The task: find the biaxial strain in the (001) plane at which PbO (P4/nmm) has a mean nearest-neighbour distance of 2.315 Å, to within 0.001 Å. We compute with LDA in SIESTA. The set of possible settings consists of -1.5, -1, -0.5 and 0 % and nothing in between.

The first run, at 0 %, gives 2.324 Å. The current result is too high. We use the fact that stretching a crystal usually moves its atoms apart and choose -1 % as the next setting. This run gives 2.315 Å. The result meets the target 2.315 Å within the tolerance, and we stop here after two runs.